# Required share of Y replaced by Ti for a target volume per atom in Y2O3 (R-3c)

The volume per atom of Y2O3 (R-3c) depends on the share of Y replaced by Ti. Target: 11.93 Å³, tolerance 0.10 Å³. Each run is a PBE calculation in GPAW. The calculations cover 0, 25, 50, 75 and 100 %. No other settings are available.

We begin at 0 % and get 14.67 Å³.
Too high on the first run, which used an end setting. The remaining settings all lie on one side. Next: 50 %. Result: 12.19 Å³.
Still short of the target. We continue in the same direction to 75 % and get 11.55 Å³.
No available setting hits the target. 11.93 Å³ lies between the results of the adjacent settings 50 % and 75 %, and both are outside the tolerance. The nearer one is 50 %, at 12.19 Å³. A linear estimate places the target at about 60 %.